### Finding a given surface energy within films that contain aluminium

Among 12 films that contain aluminium, one with a surface energy of 1.784 J/m², within 0.050 J/m², is sought. Each candidate gets a separate PET-OMat-S+D3(BJ) calculation in UPET 0.3.1.

The mean nearest-neighbour distance of every candidate is known from earlier calculations:

```json
[
  {"candidate": "AlGa2In3N6(10-10)", "crystal structure": "P31m", "film": "15.2 Å", "mean nearest-neighbour distance (Å)": 1.96},
  {"candidate": "AlGa3As2P2(010)", "crystal structure": "Cm", "film": "7.9 Å", "mean nearest-neighbour distance (Å)": 2.37},
  {"candidate": "AlGaB2N4(010)", "crystal structure": "Cm", "film": "4.2 Å", "mean nearest-neighbour distance (Å)": 1.58},
  {"candidate": "ScAl2InN4(11-20)", "crystal structure": "P3m1", "film": "8.3 Å", "mean nearest-neighbour distance (Å)": 1.94},
  {"candidate": "AlIn2AsP2(100)", "crystal structure": "Imm2", "film": "6.2 Å", "mean nearest-neighbour distance (Å)": 2.44},
  {"candidate": "AlIn4As5(100)", "crystal structure": "I-4m2", "film": "4.3 Å", "mean nearest-neighbour distance (Å)": 2.57},
  {"candidate": "AlGaS3(001)", "crystal structure": "C2/m", "film": "20.6 Å", "mean nearest-neighbour distance (Å)": 2.28},
  {"candidate": "AlB2AsP2(010)", "crystal structure": "Imm2", "film": "3.4 Å", "mean nearest-neighbour distance (Å)": 1.98},
  {"candidate": "AlGa4Sb5(11-20)", "crystal structure": "R3m", "film": "4.4 Å", "mean nearest-neighbour distance (Å)": 2.63},
  {"candidate": "Al2GaAs3(010)", "crystal structure": "Imm2", "film": "18.1 Å", "mean nearest-neighbour distance (Å)": 2.45},
  {"candidate": "InAlSb2(11-20)", "crystal structure": "R3m", "film": "6.7 Å", "mean nearest-neighbour distance (Å)": 2.71},
  {"candidate": "AlGa4As5(100)", "crystal structure": "I-4", "film": "18.0 Å", "mean nearest-neighbour distance (Å)": 2.47}
]
```

For films that contain aluminium, earlier results show mean nearest-neighbour distance and surface energy mostly moving in opposite directions. A larger mean nearest-neighbour distance therefore points to a lower surface energy.

Candidate one is AlIn4As5(100), at 0.606 J/m². A smaller mean nearest-neighbour distance should raise the result, so AlGaB2N4(010) (1.58 Å) follows and gives 1.765 J/m². This crystal fits the target, and no further candidates are needed.